# Pb3TeSe2 (P-3m1): strain normal to the plane against biaxial strain in the (0001) plane

We seek the biaxial strain in the (0001) plane at which Pb3TeSe2 (P-3m1) has a strain normal to the plane of -1.532 %, to within 0.200 %. The strain normal to the plane is calculated with PW91 using VASP. Consider only -1.5, -0.75, +0.75 and +1.5 %, since runs at any other setting are not possible here.

Start with -0.75 %. The result is 0.784 %. With the value too high, the next setting is chosen on the side indicated by the fact that a crystal that is stretched in a plane usually gets thinner across it. This is +0.75 %, and the result is -0.776 %. A straight line through the last two runs reaches the target at about +1.48 %. The nearest available setting is +1.5 %, which gives -1.556 %. The tolerance is satisfied, and the search is complete.